Which of 9 crystals of three elements has a mean nearest-neighbour distance of 2.466 Å, within 0.040 Å? The mean nearest-neighbour distance is calculated with PET-MAD-S 1.6 in UPET 0.3.1, one candidate at a time. For each candidate, the mean atomic mass is available in advance, as shown here.

| candidate | mean atomic mass (u) |
|---|---|
| MgGeN2 (P3m1) | 31.24 |
| TaAsO5 (Pnma) | 47.98 |
| Mo2As3P (Cm) | 74.61 |
| Al2PtIr (P-3m1) | 110.32 |
| CoPdSi4 (R-3m) | 46.28 |
| La2MgZn (P4/mmm) | 91.88 |
| Ni2SiGe (Pmn2_1) | 54.53 |
| Ge2TeSe (R-3m) | 87.96 |
| Si2Ge3Sn (Cmc2_1) | 65.46 |

Earlier results for crystals of three elements show that those with a higher mean atomic mass mostly also have a larger mean nearest-neighbour distance, and this guides the choice among the candidates.

1. The first calculation, for La2MgZn, yields 3.348 Å.
2. The result exceeds the target, and the search turns to a lower mean atomic mass. The choice is CoPdSi4, at 46.28 u, which yields 2.338 Å.
3. A linear estimate from the last two results gives a mean atomic mass of about 52.06 u. Ni2SiGe is nearest among those left. Its mean atomic mass is 54.53 u, and it gives 2.296 Å.
4. Despite its mean atomic mass, Ni2SiGe leaves the value further from the target than before. The guide is imperfect, and the search goes on from here. Since the value is too low, the next candidate should have a higher mean atomic mass. Mo2As3P, with 74.61 u, gives 2.503 Å.

That matches the target of 2.466 Å, so this crystal is the one being looked for.